The aim was to identify which of 14 crystals that contain barium had a band gap of 5.1 eV within 0.2 eV. Candidates were calculated one after the other with HSE06 in VASP 6.6.1. Earlier calculations had provided the formation energy for every candidate, as summarised in the following table.

| candidate | formation energy (eV/atom) |
|---|---|
| Ba3SnO4 (Amm2) | −2.310 |
| BaLiCuO2 (P-4m2) | −1.740 |
| BaSiO3 (cubic perovskite) | −2.610 |
| BaTiSe3 (cubic perovskite) | −1.589 |
| Ba2BiPO6 (Fm-3m) | −2.196 |
| BaSnO3 (cubic perovskite) | −2.304 |
| Ba3ZnP2O (P4/mmm) | −1.341 |
| Ba2TaAlO6 (Fm-3m) | −3.150 |
| BaAl2O4 (P6_322) | −3.215 |
| BaAgP (P6_3/mmc) | −0.842 |
| Ba2ZrSnO6 (Fm-3m) | −2.914 |
| Ba2ZrGeO6 (P4/mmm) | −2.844 |
| CsBaI3 (Cmcm) | −1.966 |
| Ba2GaIn3O8 (P3) | −1.937 |

Earlier results for crystals that contain barium showed that those with a higher formation energy mostly had a smaller band gap. This trend guided the choice of candidates.

We began with Ba2BiPO6, which gave 3.9 eV. The result fell short of the target, so a candidate with a lower formation energy was calculated next. For Ba2ZrGeO6, with −2.844 eV/atom, the result was 3.5 eV. Contrary to the guiding tendency, the result for Ba2ZrGeO6 moved away from the target. Factors other than the formation energy evidently played a role, and the search continued. Since the value fell short of the target, the next candidate was chosen with a lower formation energy. The calculation for BaAl2O4 (−3.215 eV/atom) yielded 5.6 eV. A linear estimate based on the last two results gave a formation energy of about −3.127 eV/atom. The candidate Ba2TaAlO6, with −3.150 eV/atom, was closest and resulted in 5.2 eV. This value fell within the tolerance, so the crystal was accepted and the search was concluded.